To find the biaxial strain in the (001) plane at which Ta3Nb2C5 (C2/m) has a density of 11.60 g/cm³ (within 0.02 g/cm³), I ran a series of MACE-MPA-0 calculations in MACE. Please keep in mind that only -1, 0, +1 and +2 % can be computed. Intermediate settings are not accessible.

At -1 %, the calculation gives 11.74 g/cm³.

Because stretching a crystal usually lowers its density, and the current value is too high, the appropriate next step is +1 %. The run there gives 11.44 g/cm³.

Drawing a straight line through the two most recent points puts the target near -0.1 %, so the next run is at 0 %, the closest setting available, and it yields 11.59 g/cm³.

The result is within the tolerance, which ends the search after three runs.